Biaxial strain in the (010) plane required for a target density in AlGa5N6 (Cm)

This record addresses the following question: at which biaxial strain in the (010) plane does the density of AlGa5N6 (Cm) reach 5.44 g/cm³, within 0.01 g/cm³? The answer is determined by calculations with SevenNet-l3i5 in SevenNet 0.13.0. Calculations are available only at the following settings: 0, +0.8, +1.6 and +2.4 %.

The first run, at 0 %, gives 5.50 g/cm³. As stretching a crystal usually lowers its density, and the value obtained so far was too high, the search continued with +1.6 %. The result was 5.38 g/cm³.

On a straight line through the last two results, the target lies at approximately +0.80 %. At +0.8 %, the closest available setting, the value is 5.44 g/cm³. This is within the tolerance, and the search ends here.